# GeSnO4 (Cmmm): reaching a target density by varying the strain along [010] under uniaxial stress

Target: a density of 6.53 g/cm³ for GeSnO4 (Cmmm), within 0.01 g/cm³. The strain along [010] under uniaxial stress is varied. Runs use rigid-ion Morse in LAMMPS. Runs are available only at -1.2, 0, +1.2 and +2.4 %.

The search starts at 0 %. The result is 6.64 g/cm³. The value is too high, and stretching a crystal usually lowers its density. So +2.4 % comes next. It gives 6.53 g/cm³. This is within the tolerance. The search ends.